# The band gap of HfSnSe2S2 (P3m1) as a function of pressure: locating a target value

Our question concerns HfSnSe2S2 (P3m1): which pressure yields a band gap of 2.03 eV within 0.01 eV? We proceed by running PBE0@PBE calculations in GPAW. We take the structures as relaxed with PBE+D3(BJ), a separate method from the one behind the tabulated values. Calculations are available only at 0, 1, 2 and 4 GPa, so the answer has to be one of these settings.

A first calculation at 1 GPa yields 1.99 eV. The value is below the target. With only one point we cannot tell the direction, so we try 2 GPa as well, which gives 1.94 eV.

Fitting a straight line to the last two runs puts the target at about 0.2 GPa. We take 0 GPa, as close as we can get, and find 2.03 eV. We have thus reached 2.03 eV within the tolerance, and the search finishes here.